### Finding the strain along [010] under uniaxial stress that gives Cd4TeSe2S (Pmm2) a target volume per atom

Using PET-OMAD-S in UPET 0.3.1, we looked for the strain along [010] under uniaxial stress at which the volume per atom of Cd4TeSe2S (Pmm2) equals 28.76 Å³ to within 0.02 Å³. The settings open to us are -2, -1, 0, +1 and +2 %, and no runs are possible in between.

The search begins at 0 %, where the value is 28.67 Å³. Our current value is too low. Physics points the way here: stretching a crystal usually gives it more volume. Following that, we moved to +2 % and obtained 28.82 Å³.

The linear estimate from the last two runs is about +1.2 %. The closest setting we can use is +1 %, which yields 28.75 Å³. This meets the tolerance, and the search is finished.